We have 8 crystals that contain tellurium. We want one whose effective hole mass is 0.42 mₑ, give or take 0.02 mₑ. Candidates are calculated one by one with r2SCAN in VASP. Before these calculations, each crystal structure had been relaxed with PBEsol.

Earlier calculations give the band gap of each candidate. They are listed below.

```
candidate,structure,band gap (eV)
BaSrTe2O6,Pm,2.370
BaTe,rock salt,1.835
SrTe,rock salt,2.037
Mg5TeS4,I-4m2,2.240
MnCdTe2,P3m1,0.993
Zn2HgTe3,I-4m2,0.928
Pb5Te4S,I4/mmm,0.562
Mg3ZnTe4,Cm,2.221
```

Earlier work on crystals that contain tellurium helps here. In those crystals, the effective hole mass mostly rises as the band gap rises. So we pick candidates accordingly.

The first candidate is BaTe. Its effective hole mass comes out at 0.39 mₑ. The value falls short. We choose SrTe next, since its band gap, 2.037 eV, is larger. It gives 0.37 mₑ. So SrTe moved us away from the target. The rule of thumb fails here, and the band gap is not the whole story. The search goes on. A larger band gap should bring the value up. So we try Mg3ZnTe4, at 2.221 eV. The result is 0.42 mₑ. The search ends with Mg3ZnTe4, at 0.42 mₑ, after three runs.